Goal: a maximum zone-centre phonon frequency without LO shift of 166 cm⁻¹, with a tolerance of 20 cm⁻¹. Candidates: 12 crystals that contain tellurium. Method: WC in SIESTA 5.4.2, one crystal per run. The mean atomic mass is already known for every candidate:

| candidate | structure | mean atomic mass (u) |
|---|---|---|
| VTeF2 | P4/mmm | 54 |
| BaTiTe3 | P6_3/mmc | 114 |
| Ga3CuP2Te2 | P-4m2 | 74 |
| Zn4TeSe2S | Pmm2 | 72 |
| ZnCdTeSe | P3m1 | 96 |
| Hg2PbTeSe2 | Immm | 149 |
| Zn2TeSe | P4/mmm | 84 |
| TaTeF2 | P4/mmm | 87 |
| ZnSnTeSe | P3m1 | 98 |
| MgZnTeSe | Pmm2 | 74 |
| NbTeF2 | P4/mmm | 65 |
| VCu3Te4 | P-43m | 94 |

Earlier results for crystals that contain tellurium show that a higher mean atomic mass mostly goes with a lower maximum zone-centre phonon frequency without LO shift. This guides the choice. Starting with Zn4TeSe2S gives 307 cm⁻¹. Above target, so VCu3Te4 is chosen for its higher mean atomic mass of 94 u. It yields 289 cm⁻¹. The last result is above the target, so the search moves to a higher mean atomic mass. BaTiTe3, with 114 u, gives 268 cm⁻¹. Too high. A crystal with a higher mean atomic mass comes next: Hg2PbTeSe2, at 149 u. It gives 148 cm⁻¹. With this result, the crystal sought is identified.